This part of the data set asks at which strain along [1-100] under uniaxial stress the volume per atom of In4TeSe2S (P3m1) reaches 30.19 Å³, within 0.02 Å³. The answer comes from calculations with SevenNet-l3i5+D3(BJ) in SevenNet. Within this data set, results can only be looked up at -3.6, -2.4, -1.2 and 0 %.

The search starts at −3.6 %, where the result is 30.06 Å³.

We know that stretching a crystal usually gives it more volume. With the value so far too low, the next run is placed at −1.2 %. It gives 30.33 Å³.

Following a straight line through the two most recent runs, the target would be met at roughly −2.4 %. At −2.4 %, the nearest setting, the result is 30.20 Å³.

The result is within the tolerance, so the search stops here.